The question here is at which biaxial strain in the (0001) plane the volume per atom of ZrO (P-62m) reaches 12.88 Å³, within 0.01 Å³. We'll answer it with r2SCAN calculations in VASP. The runs are limited to 0, +0.5, +1 and +1.5 %, with nothing in between.

First try: +1.5 %, which gives 13.13 Å³. So far the result is too high. The physics helps here: stretching a crystal usually gives it more volume. Following that, we pick +1 %, which comes out at 13.05 Å³. A straight line through the last two runs hits the target at about -0.06 %. The nearest setting we can use is 0 %, which gives 12.88 Å³. This result meets the target within the tolerance, and with three runs made, we're finished.